The question is at which biaxial strain in the (0001) plane the mean nearest-neighbour distance of In4SbAs2P (R3m) reaches 2.6690 Å, within 0.0010 Å. I answer it with PBE calculations in VASP 6.6.1. The available runs cover -2.25, -1.5, -0.75 and 0 %, with nothing in between.

My first run is at -1.5 %. It gives 2.6529 Å. At this point the result is too low, and stretching a crystal usually moves its atoms apart. That points to -0.75 %, and the run there gives 2.6623 Å. Drawing a straight line through the last two results, I expect the target near -0.22 %. I run the nearest available setting, 0 %, and get 2.6685 Å. This meets the target 2.6690 Å within the tolerance, so no further runs are needed.